## Progress on a search of crystals of space group P4/mbm by elastic constant C13

Using SevenNet-0 in SevenNet, we calculate the elastic constant C13 of 8 crystals of space group P4/mbm one at a time until we find one at 251 GPa, within 3 GPa. Previous calculations supply the mean nearest-neighbour distance of each candidate. They are summarised in the following table.

```
candidate  mean nearest-neighbour distance (Å)
CoRe2B2                                   2.12
Rb2ClF                                    2.92
Ti2WSi2                                   2.51
Ga2Ni2Sn                                  2.59
SrRuO3                                    2.12
Ti2TaSi2                                  2.51
Ti2MoGe2                                  2.57
Mg2Ni2Sn                                  2.57
```

We let earlier results guide the search. For crystals of space group P4/mbm, those with a larger mean nearest-neighbour distance have mostly shown a lower elastic constant C13.

The first candidate is Ti2MoGe2, and its elastic constant C13 comes out as 115 GPa.

That is too low, so the next candidate should have a smaller mean nearest-neighbour distance. We chose CoRe2B2, whose mean nearest-neighbour distance is 2.12 Å, and it gives 249 GPa.

This is within the tolerance, so this crystal is the one sought.